# Finding the biaxial strain in the (0001) plane that sets the density of Zn3Cd2S5 (R3m)

Target: a density of 4.316 g/cm³ ± 0.010 g/cm³ for Zn3Cd2S5 (R3m). Setting varied: biaxial strain in the (0001) plane. Method: PET-OMAD-S in UPET 0.3.1. Runs are available only at 0, +1.2, +2.4 and +3.6 %.

Run 1 at 0 %: 4.522 g/cm³. The current value is too high, and stretching a crystal usually lowers its density. This points to +1.2 % as the next setting. It gives 4.454 g/cm³. From the last two runs, a straight line places the target at roughly +3.6 %, so the nearest available setting, +3.6 %, is run next and gives 4.323 g/cm³. The value falls inside the tolerance, and the search ends here.